### The density of ZrHfTi2O8 (P422) as a function of the strain along [110] under uniaxial stress

The question is at which strain along [110] under uniaxial stress the density of ZrHfTi2O8 (P422) reaches 6.646 g/cm³, within 0.004 g/cm³. Calculations with PBEsol in VASP provide the answer. Only the settings -4.5, -3, -1.5 and 0 % can be examined, as the runs are restricted to these values.

A first run at 0 % produces 6.615 g/cm³.
It is known that stretching a crystal usually lowers its density. As the result so far was too low, the search continued with -1.5 %, yielding 6.644 g/cm³.
At -1.5 %, with 6.644 g/cm³, the target of 6.646 g/cm³ is met after two runs in total.